Selection of a crystal with a given minimum direct gap from crystals of two elements

Among 12 crystals of two elements, a crystal with a minimum direct gap of 2.623 eV (tolerance 0.100 eV) is sought. Candidates are calculated one after the other with HSEsol using VASP 6.6.1. Structural relaxation was carried out in advance with r2SCAN+D3(BJ).

For each candidate, the mean atomic mass is available in advance, as shown below.

| candidate | structure | mean atomic mass (u) |
|---|---|---|
| SiP | R-3m | 29.5 |
| GaTe | C2/m | 98.7 |
| GaSe | C2/m | 74.3 |
| RuO4 | C2/c | 33.0 |
| MoSe2 | P6_3/mmc | 84.6 |
| Sb2S3 | R-3m | 67.9 |
| CuF2 | Pbca | 33.8 |
| InSe | R3m | 96.9 |
| GaS | C2/m | 50.9 |
| ZrSe2 | CdI2 type | 83.1 |
| PBr5 | P4/nmm | 71.7 |
| WSe2 | P6_3/mmc | 113.9 |

The choice is guided by earlier results for crystals of two elements, in which the minimum direct gap is mostly smaller where the mean atomic mass is higher. The search is begun with MoSe2, for which 1.844 eV is obtained. Too low a value calls for a lower mean atomic mass, and Sb2S3, with 67.9 u, is calculated next, yielding 0.691 eV. Contrary to the rule of thumb, the result for Sb2S3 moved away from the target. The mean atomic mass is therefore not a sufficient guide, and the search is continued. Since the result is too low, a lower mean atomic mass is required. The candidate SiP (29.5 u) gives 2.656 eV. The target, 2.623 eV, is met by this crystal, which is therefore the one sought.